We look for the biaxial strain in the (0001) plane at which CaCN2 (R-3m) has an in-plane stress of -0.55 GPa, within 0.10 GPa. All runs use r2SCAN in VASP. Runs are possible only at -1, -0.5, +0.5 and +1 %.

The first run, at +1 %, gives 1.09 GPa.

It is known that more stretching needs more tensile stress. With the value too high, the next setting is -0.5 %, and it gives -0.57 GPa.

This is close enough to the target, and the search ends after two runs.

Interpolated between runs, exactly -0.55 GPa corresponds to about -0.482 %.